The question was at which pressure the minimum direct gap of AlB3N4 (Imm2) would come to 4.16 eV, with a tolerance of 0.02 eV. Calculations with HSE06@PBE in GPAW were used to answer it. The geometries came from an earlier relaxation with r2SCAN+D3(BJ). Calculations were possible only at 0, 1.5, 3 and 4.5 GPa, so the search was restricted to these settings.

At 0 GPa, the first calculation gave 4.32 eV.
The opening run sat at one end of the range of settings, and its result was too high. That left settings on one side only, and the run at 1.5 GPa that followed gave 4.16 eV.
This was close enough to the target, and we stopped the search at that point.